We looked for the share of Te replaced by Se at which Li2YSbTe4 (P2/m) has a lattice parameter a of 7.077 Å, to within 0.030 Å, using PBEsol in the unnamed plane-wave code. Runs were only possible at 0, 25, 50, 75 and 100 %.

The first run, at 75 %, gave 6.930 Å. The value fell short of the target. To find the direction, we added a run at 100 % and obtained 6.790 Å.

The last two runs, joined by a straight line, pointed to about 49 %. The next run was at 50 %, the nearest available setting, and gave 7.081 Å. That result met the target of 7.077 Å, and no further runs were made.